Finding a suitable density among crystals that contain aluminium

The task is to find, among 13 crystals that contain aluminium, a crystal whose density is 4.16 g/cm³, to within 0.30 g/cm³. Each candidate is calculated in turn with PBE in VASP 6.6.1. The following table lists the candidates together with their mean atomic mass, which is already known.

\begin{tabular}{lrr}
\hline
candidate & structure & mean atomic mass (u) \\
\hline
Ta3AlC2 & P6\_3/mmc & 99.0 \\
Al2GaInO6 & P-6m2 & 33.5 \\
La2AlPt4Si2Ge & P4mm & 121.4 \\
AlGa3SbP3 & R3m & 56.4 \\
Al4Ni3 & C2/m & 40.6 \\
YSc2AlN4 & Cmmm & 32.7 \\
AlCuAg & I4mm & 66.1 \\
Al4InP5 & R3m & 37.8 \\
ScAlCu2O4 & P2/m & 32.9 \\
AlGa4InSb6 & Cm & 95.9 \\
Al2Ga3SbAs3P & Cm & 64.1 \\
Al2InBSb4 & P3m1 & 83.3 \\
AlGa5SbAs5 & Pm & 72.7 \\
\hline
\end{tabular}

For crystals that contain aluminium, a higher mean atomic mass has mostly gone together with a higher density in earlier results. We use this to decide which candidate to try.

1. The search starts with Al4InP5, which gives 2.86 g/cm³.
2. Below the target: a higher mean atomic mass is needed, and AlGa3SbP3, at 56.4 u, gives 4.07 g/cm³.

This matches the target within the tolerance, so this crystal is the one we were looking for.